## Tuning Hf2CN4 (P-3m1) to a chosen minimum direct gap by varying the biaxial strain in the (0001) plane

This search asks which biaxial strain in the (0001) plane gives Hf2CN4 (P-3m1) a minimum direct gap of 4.252 eV, within 0.020 eV. The calculations are done with GLLB-SC in GPAW. All calculations start from structures relaxed earlier with HSE06. Runs can be done at 0, +1, +2 and +3 %, but not at any setting in between or beyond.

Our starting point is 0 %, which gives 4.376 eV. The first run used the setting at one end of the range, and its value came out too high. That leaves only settings on one side, so the next run uses +1 %. It gives 4.294 eV.

Still short of the target in the same direction, we continue to +2 %, which gives 4.215 eV. The target of 4.252 eV sits between the results of two neighbouring settings, +1 % and +2 %, but neither result is close enough. +2 % is the nearer of the two, with 4.215 eV. Joining the two results with a straight line gives an estimate of about +1.5 %.

For reference, here are all the runs in the order they were carried out.

```
strain (%)  minimum direct gap (eV)
0                             4.376
1                             4.294
2                             4.215
```